The search covers 14 crystals that contain aluminium, looking for a formation energy of −0.342 eV/atom within 0.070 eV/atom, and each candidate is calculated individually with PBEsol in VASP.

The candidates and their volumes per atom, as obtained in earlier calculations, are as follows:

```
candidate      structure  volume per atom (Å³)
Al4Ni3Rh           Im-3m                 12.19
YSc2AlN4            R-3m                 11.23
ScAlInN3            P2_1                 13.15
Al2Ga3InAs4N2         Cm                 18.77
AlGaW6              Pm-3                 15.20
AlB3As4            P-43m                 15.89
Al8As5P3              P2                 21.96
Al4Ga4Sb7As          R3m                 28.12
Al2B3N5              R3m                  7.67
Y4AlGaIn4N10        P2/m                 12.50
ZnAl4               Ccce                 17.46
TiNbAl2Ru           I4mm                 15.23
NbAlCuPt           F-43m                 14.81
La2YAlO6             R-3                 12.86
```

Since earlier results for crystals that contain aluminium show that a larger volume per atom mostly comes with a higher formation energy, that relation is used to decide which candidate to try.

First up is ZnAl4, with a result of 0.134 eV/atom.

Being too high, this calls for a candidate with a volume per atom that is smaller. NbAlCuPt, at 14.81 Å³, gives −0.434 eV/atom.

A linear estimate from the last two results points to a volume per atom of roughly 15.24 Å³. The nearest remaining crystal is TiNbAl2Ru (15.23 Å³), and its result is −0.388 eV/atom.

This is the one we were after, which ends the search after three runs.